The aim was to find the share of Ti replaced by Hf at which the mean nearest-neighbour distance of Y4Ti3SnO14 (R-3m) reached 2.0481 Å within 0.0040 Å. This was determined from r2SCAN calculations in VASP. The grid of settings comprised 0, 33.3, 66.7 and 100 % only.

The search began at 66.7 %, where the value was 2.0755 Å. Since the value was above the target and one run gave no indication of direction, a second calculation was performed at 0 %, yielding 2.0310 Å. From the last two points, a linear estimate put the target at roughly 26 %. The closest setting, 33.3 %, was used next and gave 2.0489 Å. With this result inside the tolerance, the search ended.